Here the task is to pick, out of 12 crystals of space group C2/m that contain silver, one whose volume per atom is 16.41 Å³, within 0.20 Å³. Each candidate is run separately with PBEsol in the unnamed code. Below is the mean atomic mass of each candidate, which is known in advance.

```
candidate	mean atomic mass (u)
NaIn3Ag2S6	64.63
In2NiAg	99.05
VAg4	96.48
AgAu5	182.12
Cu2Ag2TeO6	51.49
CoCuAg2	84.55
Ti3Co4Ag	60.90
InAg3Bi2O6	79.37
La2GaAg3O6	63.93
Li3Ag5O4	52.01
Ag2Au3Sn	154.23
CsAg3S2	86.77
```

Earlier results for crystals of space group C2/m that contain silver show that those with a higher mean atomic mass mostly have a larger volume per atom, which helps guide the choice.

A first run on InAg3Bi2O6 yields 16.87 Å³. With the last result too high, NaIn3Ag2S6 follows (mean atomic mass 64.63 u, which is lower), and it gives 19.62 Å³. That moved away from the target for NaIn3Ag2S6, so the rule based on mean atomic mass clearly has limits. With the last result too high, Cu2Ag2TeO6 follows (mean atomic mass 51.49 u, which is lower), and it gives 13.83 Å³. From a linear estimate, the target should be near a mean atomic mass of 57.35 u. Among the remaining crystals, Ti3Co4Ag (60.90 u) is closest and gives 12.61 Å³. Against expectation, Ti3Co4Ag lands further from the target, which shows that mean atomic mass isn't the only factor. With the last result too low, La2GaAg3O6 follows (mean atomic mass 63.93 u, which is higher), and it gives 16.34 Å³. This one is within tolerance: La2GaAg3O6 at 16.34 Å³. That makes five runs in all.